We look for a crystal with a formation energy of −0.21 eV/atom, give or take 0.05 eV/atom, among 14 crystals that contain tungsten. Each candidate is calculated in turn with PET-OMat-S in UPET. The table below gives the mean nearest-neighbour distance for each candidate, taken from earlier calculations.

| candidate | mean nearest-neighbour distance (Å) |
|---|---|
| TaW3 (Cmmm) | 2.75 |
| WSi (WC type) | 2.53 |
| Co4WMo (F-43m) | 2.47 |
| AgW3 (Cu3Au type) | 2.84 |
| CoWP (Pnma) | 2.25 |
| ZrW2N3 (P-3m1) | 2.18 |
| ScVW (Imma) | 2.79 |
| Au3W5 (Im-3m) | 2.79 |
| HfWN2 (Imm2) | 2.22 |
| NbAl6W (Cmmm) | 2.70 |
| FeNi2W7 (Amm2) | 2.61 |
| Nb4WCN4 (R3m) | 2.19 |
| NbW2Mo (P4mm) | 2.77 |
| WSBr (F-43m) | 2.52 |

To choose among the candidates, we relied on a trend seen in earlier results for crystals that contain tungsten: a larger mean nearest-neighbour distance mostly comes with a higher formation energy.

For AgW3, the first candidate, the calculated formation energy is 0.53 eV/atom.

Since the value is too high, the next choice is Co4WMo, with a smaller mean nearest-neighbour distance of 2.47 Å. Its result is 0.02 eV/atom.

A straight-line estimate through the latest two results gives a mean nearest-neighbour distance of about 2.30 Å. Of the candidates not yet calculated, CoWP lies nearest, at 2.25 Å, and yields −0.45 eV/atom.

After three runs, the search ends without a match. The results so far and the rule that guided the search both point to a wanted crystal with a mean nearest-neighbour distance between 2.25 Å and 2.47 Å, but none of the candidates not yet tried falls in that range. The closest result was that of Co4WMo, at 0.02 eV/atom.